Search over share of In replaced by Al for a target band gap in GaInN2 (R-3m)

The target is a band gap of 1.330 eV for GaInN2 (R-3m), with a tolerance of 0.060 eV. We vary the share of In replaced by Al and compute each setting with r2SCAN+D3(BJ) in the unnamed plane-wave code. Runs are possible only at 0, 33.3, 66.7 and 100 %, and the search therefore stays within this set.

We begin with a run at 66.7 %. It gives 1.978 eV. Too high. A single run gives no direction, so we add a run at 100 %, which yields 3.154 eV. A straight line through the two latest runs points to about 48 %. The closest available setting, 33.3 %, returns 1.467 eV. Not far enough yet. The next run goes on to 0 % and returns 1.144 eV. Neither 0 % nor 33.3 % gives a result within the tolerance, although the target of 1.330 eV lies between them and no setting exists in between. The closer of the two is 33.3 % with 1.467 eV. Drawing a straight line between both results, we estimate 19 %.

The following table records each run in the sequence in which it takes place.

| share replaced (%) | band gap (eV) |
|---|---|
| 66.7 | 1.978 |
| 100 | 3.154 |
| 33.3 | 1.467 |
| 0 | 1.144 |